Screening of crystals with the cubic perovskite structure for a chosen elastic constant C12

Which of 10 crystals with the cubic perovskite structure comes to an elastic constant C12 of 115.1 GPa, within 4.0 GPa? Calculations with MACE-MPA-0 in MACE 0.3.16, made one candidate at a time, answer this.

Earlier calculations give the mean nearest-neighbour distance for every candidate, as shown below.

```
candidate  mean nearest-neighbour distance (Å)
TiGeO3                                    2.11
YBO3                                      1.90
SrGeS3                                    2.61
PbZrO3                                    2.28
CaSnO3                                    2.20
ScAlO3                                    1.97
CsSnCl3                                   3.05
SrZrO3                                    2.27
CsCdCl3                                   2.89
MgPbO3                                    2.26
```

In earlier results for crystals with the cubic perovskite structure, those with a larger mean nearest-neighbour distance mostly had a lower elastic constant C12. I relied on this when choosing the next candidate.

A first calculation for SrZrO3 gave 77.0 GPa. This is too low, so I turned to a crystal with a smaller mean nearest-neighbour distance: ScAlO3, whose mean nearest-neighbour distance is 1.97 Å. It gave 114.1 GPa. This crystal is the one that was sought, and the search ended after two runs.